Goal for Al2GaN3 (Cm): find the biaxial strain in the (001) plane at which its band gap reaches 3.135 eV, within 0.008 eV. We calculate this with rev-vdW-DF2 in CP2K 2026.2. The crystal structures were relaxed beforehand with PBE. The available settings are limited to -1, -0.5, 0, +0.5 and +1 %, and the answer must be sought among these.

First run at +1 %: 3.003 eV. Since the first run already used an extreme setting and its value was too low, the search can only move one way. 0 % is next and gives 3.108 eV. Right direction, not far enough yet. Next is −0.5 %: 3.137 eV. This falls within the tolerance of the target, and the search ends after three runs.